Calculations with PET-OMAD-S in UPET are used to find the pressure at which the maximum zone-centre phonon frequency without LO shift of PbS (rock salt) comes to 83 cm⁻¹, to within 2 cm⁻¹. Calculations are available only at 0, 1, 2 and 3 GPa.

At 3 GPa, the starting point, the calculation gives 104 cm⁻¹. A value that is too high at the very edge of the range leaves only one direction open. Accordingly, 1 GPa is tried next, with a result of 84 cm⁻¹. This lies within the tolerance, and no further runs are required.